Finding the pressure that gives Sr2ZrNbO6 (P4/mmm) a chosen lattice parameter a

For Sr2ZrNbO6 (P4/mmm), we look for the pressure at which the lattice parameter a comes to 4.0163 Å, within 0.0060 Å. Each run is a calculation with PBEsol in VASP. Calculations are available only at the following settings: 0, 5, 10 and 15 GPa.

The search begins at 15 GPa, where the result is 3.9757 Å.

The value so far is too low. Since pressure usually shortens the lattice parameters, the next setting should lie on the side this indicates, so we try 5 GPa. It gives 4.0373 Å.

From a straight line through the two most recent results, the target lies at about 8.4 GPa. So the next run is at 10 GPa, the nearest available setting. It gives 4.0049 Å.

Since 5 GPa and 10 GPa are adjacent settings and their results bracket 4.0163 Å without either being close enough, no setting satisfies the target. The best we can do is 10 GPa, which gives 4.0049 Å. A straight line through the two results crosses the target near 8.2 GPa.

The table below lists all of these runs in the order in which they were made.

| pressure (GPa) | a (Å) |
|---|---|
| 15 | 3.9757 |
| 5 | 4.0373 |
| 10 | 4.0049 |